Problem: which of 11 crystals that contain sulfur has a minimum direct gap of 1.5 eV, within 0.1 eV? We calculate the minimum direct gap one candidate at a time, with HSE06@PBE in GPAW. All crystal structures had been optimized with PBE before the calculations. The mean atomic mass of each candidate is already known. It is listed below.

| candidate | structure | mean atomic mass (u) |
|---|---|---|
| Mo2TeSO12 | I4mm | 33.97 |
| Zn4CdTe4S | Imm2 | 91.64 |
| Zn3CdS4 | P3m1 | 54.60 |
| Na3SI | Pm-3m | 45.59 |
| NbAlCd2S6 | R3 | 53.71 |
| Pb5SeS4 | Immm | 124.32 |
| Si2GeS6 | C222 | 35.68 |
| Zn4TeSe2S | Pm | 72.39 |
| MgCd2Te2S | Imm2 | 89.40 |
| Ge2SnTe2S | Cm | 91.87 |
| CsRbGa2S4 | C2 | 60.76 |

Earlier results for crystals that contain sulfur show a trend. Those with a higher mean atomic mass mostly have a smaller minimum direct gap. We use this to guide the choice. A first calculation for Na3SI yields a minimum direct gap of 3.4 eV. We are above the target. We therefore move to a higher mean atomic mass. The candidate Ge2SnTe2S has 91.87 u and gives 0.9 eV. A straight line through the last two results puts the target at a mean atomic mass of about 80.76 u. Of the remaining crystals, Zn4TeSe2S comes nearest, with 72.39 u. It gives 1.5 eV. The value matches the target within the tolerance. This crystal is the one sought, found after three runs.